The task is to pick, from 9 crystals of space group Pmm2, the one whose formation energy is -0.74 eV/atom within 0.05 eV/atom. We work through the candidates one by one, using PET-OMat-S+D3(BJ) in UPET. The following table collects the mean nearest-neighbour distance of each candidate from earlier calculations.

```
candidate,mean nearest-neighbour distance (Å)
ZnCd3Se2S2,2.48
AlAuSeS,2.51
ZnCd3S4,2.44
YSc2InN4,2.26
ScAgTeS,2.56
Cd4PTe2Br,2.63
YScAl2N4,2.09
ZnCd3Se4,2.55
AlGaSbP,2.46
```

For crystals of space group Pmm2, earlier results suggest that a larger mean nearest-neighbour distance usually goes with a higher formation energy. This helps us decide which candidate to try. We start with AlGaSbP. The calculation gives -0.22 eV/atom. The result is above the target. Following the rule of thumb, we move to a smaller mean nearest-neighbour distance and choose YSc2InN4 (2.26 Å), which gives -1.47 eV/atom. If the mean nearest-neighbour distance and the result were linked by a straight line, the target would sit at about 2.38 Å. We choose ZnCd3S4, whose mean nearest-neighbour distance of 2.44 Å is closest, and get -0.72 eV/atom. The search ends with ZnCd3S4, at -0.72 eV/atom. That meets the target, and it needed three runs.